# A search over crystals of four elements for a chosen value of maximum zone-centre phonon frequency without LO shift

We have 10 crystals of four elements and want one with a maximum zone-centre phonon frequency without LO shift of 622.2 cm⁻¹, allowing 20.0 cm⁻¹. Calculations with PET-OMAD-S in UPET 0.3.1 are made for one candidate at a time. Below is the bulk modulus of each candidate, taken from earlier calculations.

| candidate | structure | bulk modulus (GPa) |
|---|---|---|
| GaHgSbTe | R3m | 43.2 |
| In4SbAs2P | R3m | 51.9 |
| NaMoSO | R3m | 97.5 |
| Zr5HfCN5 | P3m1 | 236.4 |
| Y2Sc4InN7 | Cm | 182.6 |
| AlGa2InAs4 | P-42m | 60.6 |
| TlCd2AgSe4 | I-42m | 49.2 |
| LaSc2S4I | P4/mmm | 49.5 |
| Mg3Cd4Se5S2 | R3m | 50.8 |
| Ga6Sb3AsP2 | Pmm2 | 58.8 |

Among crystals of four elements, a higher bulk modulus has mostly gone together with a higher maximum zone-centre phonon frequency without LO shift in earlier results, and this guides our choice. Starting with GaHgSbTe, we obtain 203.5 cm⁻¹. This is too low, so we turn to a crystal with a higher bulk modulus: Y2Sc4InN7, whose bulk modulus is 182.6 GPa. It gives 616.5 cm⁻¹. The search is finished, since this crystal comes close enough to 622.2 cm⁻¹. It took two runs.